## Finding a target band gap among crystals of three elements

Which of 13 crystals of three elements has a band gap of 7.877 eV, within 0.200 eV? I calculate the band gap with SCAN0 in VASP, one candidate at a time. Before these calculations, I relaxed the crystal structures with a different method, r2SCAN.

The mean atomic mass of each candidate is already known and listed below.

```
candidate     structure  mean atomic mass (u)
Al2BAs3            P3m1                    48
ScSbO3              R3m                    43
NaCN               Pmmn                    16
NaPC               Pmmn                    22
Al2GaAs3           P3m1                    58
TiZnF6              R-3                    28
SrTiO3              R3c                    37
LiMgP      half-Heusler                    21
MgCd3O4            Pmmm                    53
Ba3In2O6         I4/mmm                    67
LiMgAs     half-Heusler                    35
CdTiO3              R3c                    42
Zn2CdTe3           P3m1                   104
```

I choose the candidates using a trend from earlier results: among crystals of three elements, the band gap is mostly smaller where the mean atomic mass is higher.

1. I begin the search with MgCd3O4 and obtain 2.244 eV.
2. The result is below the target. I therefore choose NaCN, with a lower mean atomic mass of 16 u, and get 7.929 eV.

This is the crystal I was looking for, so the search ends after two runs.